### A search among crystals that contain thallium for a target band gap

Among 9 crystals that contain thallium, one with a band gap of 1.8 eV within 0.2 eV is sought. Candidates are calculated one after the other with SCAN using GPAW. The crystal structures used in these calculations had previously been relaxed with r2SCAN.

The table below gives the mean atomic mass of the candidates, known before the search begins.

| candidate | structure | mean atomic mass (u) |
|---|---|---|
| NaTl2RhF6 | Fm-3m | 64.86 |
| ScAlTl2F8 | I4/mmm | 52.72 |
| ScTlF4 | P4/mmm | 54.22 |
| GaTlTeSe | P4mm | 120.17 |
| TlPbI3 | cubic perovskite | 158.46 |
| AlTlF4 | P4/mmm | 51.23 |
| YTlSe2 | I4/mcm | 112.81 |
| TlCuSeS | P-4 | 94.74 |
| InTlSe2 | I4/mcm | 119.29 |

As earlier results for crystals that contain thallium show, those with a higher mean atomic mass mostly have a smaller band gap, and this relationship informs the order in which candidates are examined.

1. The search begins with ScTlF4, for which the calculation gives 4.8 eV.
2. This value is too high, so a crystal with a higher mean atomic mass is considered next: YTlSe2, whose mean atomic mass is 112.81 u. It gives 1.7 eV.

The deviation from the target lies within the tolerance. This crystal is accordingly the one sought, found after two runs.